The aim is to find the pressure at which HfSnPb2O6 (P4/mmm) has a volume per atom of 13.42 Å³, to within 0.06 Å³. Each run uses r2SCAN in VASP. Results can be obtained at 0, 5, 10, 15 and 20 GPa, but not at intermediate settings.

At 0 GPa, the starting point, the result is 13.78 Å³. It is established that pressure lowers the volume per atom. With the value so far too high, the search continues at 5 GPa. The result is 13.42 Å³. With the target at 13.42 Å³, the result falls within the tolerance. The search therefore stops.